Which of 13 crystals of three elements has a maximum zone-centre phonon frequency without LO shift of 646 cm⁻¹, within 20 cm⁻¹? The maximum zone-centre phonon frequency without LO shift is calculated for one candidate at a time with r2SCAN in VASP.

For all candidates, the mean atomic mass is known in advance, as given in the following table.

| candidate | structure | mean atomic mass (u) |
|---|---|---|
| LuAlAu | half-Heusler | 133.0 |
| YGaN2 | I4_1/amd | 46.7 |
| La2CuAg | P4/mmm | 112.3 |
| Mg2CdAg | Heusler | 67.2 |
| GaInBi2 | P3m1 | 150.6 |
| GaBN2 | P-4m2 | 27.1 |
| Al4CoNi3 | P4/mmm | 42.9 |
| Sr2CuO3 | Immm | 47.8 |
| Ba5Se4S | Immm | 103.5 |
| Sr2MoO4 | I4/mmm | 47.9 |
| Rb4MoS4 | P-43m | 62.9 |
| Al4Ni3Ru | P4/mmm | 48.1 |
| KMgBi | P4/nmm | 90.8 |

The choice of the next candidate follows a tendency seen in earlier results for crystals of three elements, where a higher mean atomic mass mostly goes with a lower maximum zone-centre phonon frequency without LO shift.

A first calculation for La2CuAg yields 114 cm⁻¹. Since the result is too low, the next candidate should have a lower mean atomic mass. We choose GaBN2, with 27.1 u, and obtain 944 cm⁻¹. A straight line through the last two results puts the target at a mean atomic mass of about 57.7 u. Of the crystals left, Rb4MoS4 comes nearest, with 62.9 u, and gives 367 cm⁻¹. The last two results define a straight line that reaches the target at a mean atomic mass of about 45.6 u. The nearest candidate still available is YGaN2, with 46.7 u, and its result is 647 cm⁻¹. With this result, the crystal sought has been found, after four runs in total.